We seek the strain along [010] under uniaxial stress that brings the uniaxial stress of NiPdSn2 (Pmc2_1) to 0.806 GPa, within 0.100 GPa, using PBEsol calculations in VASP. The admissible settings are -3, -1.5, +1.5 and +3 %, and no others.

First run, at -3 %: -1.102 GPa. The value is too low. Given that more stretching needs more tensile stress, the appropriate next setting is +1.5 %. The run with +1.5 % gives 0.871 GPa. That meets the target of 0.806 GPa within the tolerance, so no further run is needed.